The aim is to identify the biaxial strain in the (001) plane for which the density of Cu2ZnSnSe4 (I-4) equals 5.610 g/cm³ to within 0.007 g/cm³. This is addressed by calculations with UPET at the PET-MAD-S 1.6 level. Runs can be carried out at -1.2, 0, +1.2 and +2.4 % and at no other settings.

The initial run is performed at -1.2 % and gives 5.663 g/cm³. It is known that stretching a crystal usually lowers its density. With the value so far too high, +1.2 % was therefore calculated next, giving 5.566 g/cm³. The last two runs define a straight line that meets the target near +0.1 %. The closest setting that can be used is 0 %, which gives 5.612 g/cm³. This result meets the target within the tolerance. The search was accordingly concluded, three runs having been made in all.